Finding a wanted maximum gap near the Fermi level among lead-doped crystals that contain sulfur

Which of 9 lead-doped crystals that contain sulfur has a maximum gap near the Fermi level of 0.98 eV, within 0.05 eV? Each candidate is calculated in turn. The calculations use r2SCAN+rVV10 in the unnamed plane-wave code.

Earlier calculations give the distance to the site's neighbours of each candidate. The table lists them.

\begin{tabular}{lrrr}
\hline
candidate & crystal structure & defect & mean distance to neighbours (Å) \\
\hline
GaTlSeS & P-6m2 & Pb-doped, cell of 32 atoms & 2.9517 \\
HgS & zinc blende & Pb-doped, cell of 32 atoms & 2.7992 \\
ZnS & P6\_3mc & Pb-doped, cell of 32 atoms & 2.7136 \\
GaCuS2 & I-42d & Pb-doped, cell of 32 atoms & 2.7443 \\
Ga3InS4 & P3m1 & Pb-doped, cell of 32 atoms & 2.6759 \\
Ga2S3 & P6\_1 & Pb-doped, cell of 30 atoms & 2.6855 \\
Ga3InTeS3 & P3m1 & Pb-doped, cell of 32 atoms & 2.9367 \\
InS & Pnnm & Pb-doped, cell of 32 atoms & 2.7944 \\
CuInS2 & P-4m2 & Pb-doped, cell of 32 atoms & 2.7040 \\
\hline
\end{tabular}

The candidates are lead-doped crystals that contain sulfur. For such lead-doped crystals that contain sulfur, earlier results link a larger distance to the site's neighbours with a smaller maximum gap near the Fermi level in most cases. The choice relies on this link. The first candidate is Pb-doped Ga3InTeS3. Its maximum gap near the Fermi level comes out at 0.36 eV. The result is below the target. So a crystal with a smaller distance to the site's neighbours comes next: Pb-doped HgS, at 2.7992 Å. It yields 0.45 eV. That is too low. The next candidate has a smaller distance to the site's neighbours. It is Pb-doped Ga2S3, with a distance to the site's neighbours of 2.6855 Å. It gives 1.55 eV. Linear estimate: the target lies at a distance to the site's neighbours of about 2.7444 Å. Among those left, Pb-doped GaCuS2 is closest, with 2.7443 Å. It gives 0.95 eV. Pb-doped GaCuS2 gives 0.95 eV. That meets the target of 0.98 eV. The search took four runs.